At which strain along [100] under uniaxial stress does the mean nearest-neighbour distance of Cu2SnS3 (Cm) reach 2.307 Å? We allow a tolerance of 0.001 Å and find the answer with r2SCAN calculations in VASP. Only the following settings are open to us for calculations: -2, -1, 0, +1 and +2 %. Any answer must come from one of these.

To start, we run the calculation at 0 %. It gives 2.304 Å.
At this point the result is too low. Here a basic fact helps us: stretching a crystal usually moves its atoms apart. Following it, we choose +1 % for the next run and obtain 2.307 Å.
That result lies within the tolerance, and we can stop here. The search took two runs.